This search goes through 16 single layers to find one with an effective electron mass of 1.024 mₑ, within 0.080 mₑ. The effective electron mass is calculated with r2SCAN+rVV10 in VASP, one candidate at a time. As a preparation step, all crystal structures were relaxed with r2SCAN+D3(BJ). The table below collects the minimum direct gap for all candidates, known from earlier calculations.

| candidate | minimum direct gap (eV) |
|---|---|
| LuBiS2O | 0.979 |
| In4Se3S | 2.144 |
| Ge3Sb2O9 | 4.698 |
| Mo4Se7S | 1.588 |
| AgBiCl2O | 1.452 |
| Hf2Se3S | 1.072 |
| PbF4 | 3.497 |
| MgZnI4 | 2.783 |
| WMoS4 | 1.860 |
| InS | 2.383 |
| W2SeS3 | 1.896 |
| BiSb5Te7Se2 | 1.020 |
| AgSbP2Se6 | 1.768 |
| GaIn3Te4 | 1.754 |
| SbPO4 | 5.123 |
| Ga4SeS3 | 2.884 |

Here a trend helps: among single layers, a larger minimum direct gap mostly goes with a larger effective electron mass, according to earlier results. This guides which candidate to try next.

Starting with Hf2Se3S, the calculation yields 0.374 mₑ. Because the result is too low, we choose GaIn3Te4, whose minimum direct gap of 1.754 eV is larger. Its result is 0.209 mₑ. The result for GaIn3Te4 moved away from the target, against the rule of thumb. So minimum direct gap is not all that counts, and the search continues. Because the result is too low, we choose InS, whose minimum direct gap of 2.383 eV is larger. Its result is 0.253 mₑ. That falls short, so the next candidate is Ga4SeS3, with a larger minimum direct gap of 2.884 eV. Its result is 0.239 mₑ. Contrary to expectation, Ga4SeS3 moved the result away from the target. The minimum direct gap alone does not decide the outcome, and the search goes on. Because the result is too low, we choose PbF4, whose minimum direct gap of 3.497 eV is larger. Its result is 0.971 mₑ. This is the crystal we were looking for, so the search is finished.